Search over biaxial strain in its plane for a target electron affinity of SnSb2Te4 (single layer)

At which biaxial strain in its plane does the electron affinity of SnSb2Te4 (single layer) reach 4.313 eV, within 0.020 eV? This is determined by calculations with rSCAN in VASP. The crystal structures had been relaxed beforehand with PBEsol. Runs are possible only at the following settings: -1, 0, +1 and +2 %.

The search begins at 0 %, which gives 4.141 eV. Result too low. A second setting, +2 %, is tested to fix the direction. It gives 4.479 eV. A straight line through the last two runs reaches the target at about +1.0 %. The nearest available setting, +1 %, gives 4.313 eV. The result lies within the tolerance of the target, so the search was ended after three runs.